Using PBEsol in Quantum ESPRESSO, I searched for the biaxial strain in the (0001) plane that gives B2SbP (R3m) an elastic constant C13 of 31 GPa, within 1 GPa. I could only run the calculations at 0, +1, +2 and +3 %.

The first run, at 0 %, gives 42 GPa. At the extreme setting used first, the computed value is too high. The remaining settings lie on a single side, and +1 % is taken next. It gives 38 GPa. A linear estimate from the last two runs puts the target near +2.8 %, so I run at +3 %, the closest available setting. It gives 31 GPa. With this, the search is done. The result is within the tolerance, and it took three runs.